This search fixes the biaxial strain in the (111) plane for which KF (rock salt) reaches a density of 2.33 g/cm³, give or take 0.01 g/cm³. Calculations: MACE-MPA-0, MACE 0.3.16. The only settings we can calculate are 0, +1.2, +2.4 and +3.6 %.

First run at 0 %: 2.42 g/cm³.

We know that stretching a crystal usually lowers its density. With the value too high, the next setting is +1.2 %, and it returns 2.39 g/cm³.

From the last two runs a straight line gives roughly +3.6 %. We take +3.6 % as the nearest setting. Result: 2.33 g/cm³.

This is within the tolerance, so the search stops here.